Target: a maximum zone-centre phonon frequency without LO shift of 426.7 cm⁻¹ (tolerance 1.0 cm⁻¹) for WS2 (P6_3/mmc), adjusted through the biaxial strain in the (0001) plane. Method: optB86b-vdW, VASP 6.6.1. Calculations are available only at -2.4, -1.2, 0, +1.2 and +2.4 %.

The first run, at 0 %, gives 433.2 cm⁻¹.

The result lies above the target. A second run at +1.2 %, needed to establish the direction, gives 427.4 cm⁻¹. This is within the tolerance, and the search ends after two runs.